This search concerned the biaxial strain in the (0001) plane needed for Al4In4Sb3AsP4 (R3m) to reach a mean nearest-neighbour distance of 2.4830 Å, within 0.0008 Å. The mean nearest-neighbour distance was calculated with r2SCAN, using the unnamed code. Only the settings -1, -0.5, 0, +0.5 and +1 % were available for the runs.

The first run, at +0.5 %, gave 2.4785 Å.

At this stage the result was too low. It is known that stretching a crystal usually moves its atoms apart, so the search moved to +1 %. There the value was 2.4827 Å. The result lay within the tolerance of the target, so the search for 2.4830 Å was complete after two runs.